For GaP (zinc blende), the pressure giving a mean nearest-neighbour distance of 2.3637 Å, to within 0.0006 Å, was sought through a series of calculations with r2SCAN in GPAW. Only the settings 0, 0.5, 1 and 1.5 GPa were open to calculation.

The search began at 0 GPa, where the calculation gave 2.3723 Å. The result up to this point was too high. Because pressure usually brings the atoms closer together, the setting was changed to 1 GPa. This gave 2.3638 Å. This was within the tolerance, and the search ended.